Here 13 crystals that contain beryllium are checked one at a time for a maximum zone-centre phonon frequency without LO shift of 996.93 cm⁻¹, to within 20.00 cm⁻¹, using LDA in VASP.

From earlier calculations, we already know the mean nearest-neighbour distance of every candidate. The table lists them.

```json
[
  {"candidate": "MgBe2N2 (P-3m1)", "mean nearest-neighbour distance (Å)": 1.8339},
  {"candidate": "Be5Pt (F-43m)", "mean nearest-neighbour distance (Å)": 2.1995},
  {"candidate": "BeCdTeSe (Pmm2)", "mean nearest-neighbour distance (Å)": 2.4036},
  {"candidate": "Be5Co (F-43m)", "mean nearest-neighbour distance (Å)": 2.1209},
  {"candidate": "BeGeN2 (I-42d)", "mean nearest-neighbour distance (Å)": 1.7830},
  {"candidate": "BeSe (zinc blende)", "mean nearest-neighbour distance (Å)": 2.2054},
  {"candidate": "BeO (P4_2/mnm)", "mean nearest-neighbour distance (Å)": 1.6031},
  {"candidate": "BePd (CsCl type)", "mean nearest-neighbour distance (Å)": 2.4054},
  {"candidate": "Be3CdSe3S (R3m)", "mean nearest-neighbour distance (Å)": 2.2183},
  {"candidate": "LaBe (CsCl type)", "mean nearest-neighbour distance (Å)": 3.0429},
  {"candidate": "Be2Si (antifluorite)", "mean nearest-neighbour distance (Å)": 2.2618},
  {"candidate": "BeSnAs2 (R3m)", "mean nearest-neighbour distance (Å)": 2.3592},
  {"candidate": "Be2CuAs2 (P-3m1)", "mean nearest-neighbour distance (Å)": 2.2730}
]
```

In earlier results for crystals that contain beryllium, the maximum zone-centre phonon frequency without LO shift was mostly lower where the mean nearest-neighbour distance was larger. This helps decide which candidate to try.

The first candidate is BePd. Its maximum zone-centre phonon frequency without LO shift comes out at 387.34 cm⁻¹. That is too low, so next is a crystal with a smaller mean nearest-neighbour distance. This is BeO, at 1.6031 Å, and it gives 988.86 cm⁻¹. Found it after two runs. The search ends.